## Tuning the density of Pb6Te3Se2S (C2) by biaxial strain in the (100) plane

This search aimed to find the biaxial strain in the (100) plane that brings the density of Pb6Te3Se2S (C2) to 7.68 g/cm³, within 0.01 g/cm³. All runs used SevenNet-l3i5 in SevenNet. The possible settings were 0, +0.8, +1.6 and +2.4 %, and runs were restricted to these.

The search began at 0 %. The result was 7.81 g/cm³.

Because stretching a crystal usually lowers its density and the last result was too high, the next setting followed directly: +1.6 %. Its run gave 7.68 g/cm³.

It lay within the tolerance, and the search stopped there.